### Which of the crystals of three elements had the density we wanted

The search ran over 12 crystals of three elements, looking for a density of 11.21 g/cm³ within 0.30 g/cm³. Candidates were calculated one after another with MACE-MPA-0 in MACE 0.3.16.

The mean atomic mass of every candidate was already known and was listed as follows.

```
candidate         structure  mean atomic mass (u)
Ni2PdPt                Pmmm                 104.7
Ni3Pd2Pt3              Pmmm                 121.8
Pd2SeO                 Fmmm                  77.0
TaNb2N3               P-62m                  68.1
Fe5Ni4Pt               Pmmm                  70.9
TiOsAs                 P31m                 104.3
CoNi2Cu                Cmmm                  60.0
SrLiSn             P6_3/mmc                  71.1
Mg3Zn2O5             I4/mmm                  28.4
MoSiGe                 Fdd2                  65.6
Ga2SbP                 P3m1                  73.0
BaSiO3     cubic perovskite                  42.7
```

Earlier work on crystals of three elements had shown that a higher mean atomic mass mostly meant a higher density, so we chose accordingly.

First up was MoSiGe. Its density was 7.58 g/cm³. That was too low, so the next crystal had a higher mean atomic mass. It was TiOsAs, with 104.3 u, and it gave 11.31 g/cm³. So this crystal was the one, and the search ended.